The task is to set the strain along [110] under uniaxial stress so that the minimum direct gap of LaAlO3 (cubic perovskite) is 4.033 eV, give or take 0.020 eV. We use r2SCAN calculations in VASP. Only the following settings are possible for the runs: 0, +1, +2 and +3 %.

The first result, at 0 %, is 4.139 eV. The search started at one end of the range, and the result was too high. That leaves only the settings on one side. I chose +2 % for the next run. The result was 3.905 eV. From the last two runs, a straight line puts the target near +0.9 %. We use +1 %, which is nearest. This gives 4.023 eV. So the target of 4.033 eV is met within the tolerance. It took three runs.